**Progress on matching a set net spin moment per atom among films that contain iron**

Using PBEsol in GPAW, we searched among 14 films that contain iron for one whose net spin moment per atom is 1.92 μB, allowing a deviation of 0.05 μB, and calculated the candidates one by one.

The table below lists the density of states near the Fermi level of the candidates, taken from calculations carried out earlier.

| candidate | crystal structure | film | DOS within 0.2 eV of the Fermi level (states/eV per atom) |
|---|---|---|---|
| FeNi4(100) | C2/m | 10.7 Å | 1.293 |
| FeGe2(101) | I4/mcm | 3.7 Å | 0.683 |
| Fe4Co(110) | I4/m | 4.4 Å | 1.132 |
| FeCo3(110) | Pmmm | 4.0 Å | 1.327 |
| TiFeRu2(110) | – | 9 Å, Fe at the surface | 0.800 |
| Fe2B(100) | I4/mcm | 7.5 Å | 0.934 |
| FeF2(001) | rutile | 7.1 Å | 0.385 |
| Fe2Ni3(100) | C2/m | 7.2 Å | 1.047 |
| Fe3Sn(0001) | – | 8 Å, Sn at the surface | 0.743 |
| LiFeO2(11-20) | R-3m | 8.4 Å | 0.520 |
| FeCo2Pt(110) | – | 8 Å, Pt at the surface | 1.101 |
| FeNiB2(010) | Amm2 | 7.1 Å | 0.589 |
| Ti2Fe3Co5(110) | – | 10 Å, Ti at the surface | 0.800 |
| FeCu(110) | P4/mmm | 5.2 Å | 1.062 |

The selection was guided by the trend seen earlier for films that contain iron, in which a higher density of states near the Fermi level mostly comes with a larger net spin moment per atom. For FeCo2Pt(110), the first candidate, the net spin moment per atom turned out to be 1.64 μB. The result was too low. We therefore chose a candidate with a higher density of states near the Fermi level, FeNi4(100) with 1.293 states/eV per atom, and obtained 1.06 μB. Contrary to the trend we had relied on, FeNi4(100) moved the result away from the target, which tells us that more than the density of states near the Fermi level is at work. We went on with the search. With the value below the target, we moved to FeCo3(110), whose density of states near the Fermi level of 1.327 states/eV per atom is higher, and found 1.89 μB. With this result the sought crystal had been found, and no further candidates were examined.